Among 13 crystals that contain tellurium, one with an effective hole mass of 0.174 mₑ, within 0.010 mₑ, is sought. The effective hole mass is calculated for one candidate at a time at the vdW-DF-cx level with SIESTA 5.4.2. The minimum direct gap of each candidate, as known from earlier calculations, is listed in the following table.

| candidate | structure | minimum direct gap (eV) |
|---|---|---|
| GeBi4Te7 | P-3m1 | 0.431 |
| Mg2Zn3Te4Se | R3m | 0.819 |
| MoTeSe | P6_3mc | 1.226 |
| Cd4TeSe3 | Cm | 0.466 |
| ScGe2SbTe5 | P3m1 | 0.379 |
| Ge4TeSe3 | Pm | 0.674 |
| Cd2TeSe | Cm | 0.576 |
| Zn4TeSe2S | Pmm2 | 1.221 |
| CaZnTe2 | R-3m | 1.250 |
| ZnCd3Te2Se2 | Amm2 | 0.544 |
| Mg2Cd3Hg3Te8 | P222 | 0.577 |
| Mg2Cd3Te4Se | R3m | 0.710 |
| Be3HgTe2S2 | R3m | 0.986 |

Candidates are selected on the basis that, for crystals that contain tellurium, earlier results mostly link a larger minimum direct gap with a larger effective hole mass.

The search begins with MoTeSe, for which an effective hole mass of 1.105 mₑ is calculated. As the result is too high, ScGe2SbTe5 is calculated next, its minimum direct gap of 0.379 eV being smaller. It yields 0.095 mₑ. A linear estimate from the last two results puts the target near a minimum direct gap of 0.445 eV. The nearest remaining candidate, GeBi4Te7, with 0.431 eV, yields 0.072 mₑ. For GeBi4Te7, the deviation from the target increases rather than decreases, which shows that the minimum direct gap is not all that matters. The search proceeds. As the result is too low, ZnCd3Te2Se2 is calculated next, its minimum direct gap of 0.544 eV being larger. It yields 0.157 mₑ. A straight line through the last two results places the target at a minimum direct gap of about 0.567 eV. Of the remaining candidates, Cd2TeSe (0.576 eV) lies closest and gives 0.177 mₑ. The target of 0.174 mₑ is thus met by this crystal, and no further candidates were examined.